## Adjusting biaxial strain in the (001) plane to reach a set band gap for Ba2HfTiO6 (Pmm2)

This section looks for the biaxial strain in the (001) plane at which the band gap of Ba2HfTiO6 (Pmm2) is 2.22 eV, within 0.01 eV. All runs use PBEsol in VASP 6.6.1. Calculations can be carried out only at the following settings: 0, +0.8, +1.6 and +2.4 %.

Starting at 0 %, the result is 2.34 eV. With the first run at the end of the available range and its result too high, all remaining candidates lie on one side. +0.8 % is tried next and gives 2.30 eV. Using a straight line through the last two runs, the estimate is about +2.40 %. The nearest setting, +2.4 %, yields 2.22 eV. This meets the target of 2.22 eV within the tolerance, and no further runs are needed after three runs.